The aim is to find the biaxial strain in the (001) plane that brings the basal-plane phonon-limited resistivity at 300 K of TaGa3 (I4/mmm) to 24.0 μΩ cm, within 0.7 μΩ cm. Each run is a PBEsol calculation in the unnamed code. For reference, the available settings are -1.2, 0, +1.2 and +2.4 %, and no others.

The search starts at 0 %, with a result of 26.8 μΩ cm. This is too high. One run does not show which way to go, so a second run is made at +2.4 %. It gives 37.3 μΩ cm. A straight line through the last two runs reaches the target at about −0.6 %. The nearest available setting is −1.2 %, which gives 24.2 μΩ cm. This lies within the tolerance, so the search ends after three runs.